# Selecting among crystals of space group Fmm2 by mean nearest-neighbour distance

Here the aim is to find, among 10 crystals of space group Fmm2, one with a mean nearest-neighbour distance of 2.37 Å, within 0.01 Å. The calculations use PBEsol in GPAW 26.7.0 and cover one candidate at a time. The following table gives the mean atomic mass of every candidate. This property is known in advance.

| candidate | mean atomic mass (u) |
|---|---|
| Cs2Ga2Br3Cl3 | 75.13 |
| MnCu2PtS4 | 63.17 |
| Zn4Cd2Hg2P4BrCl3 | 74.85 |
| AlGa3As2P2 | 55.99 |
| Si3Ge | 39.22 |
| Al3InSb2As2 | 73.64 |
| MnAl2Te4 | 88.47 |
| SiGe2Sn2Pb3 | 129.05 |
| Al2Ga2Bi3As | 111.91 |
| Ti2V2SiGe3 | 55.45 |

Earlier work on crystals of space group Fmm2 gives a rule. A higher mean atomic mass mostly means a larger mean nearest-neighbour distance. The search follows this rule.

The search begins with Cs2Ga2Br3Cl3, which gives 2.75 Å.

This lies above the target. A crystal with a lower mean atomic mass is tried next: Si3Ge, at 39.22 u. The result is 2.37 Å.

This crystal is the one sought. The search took two runs.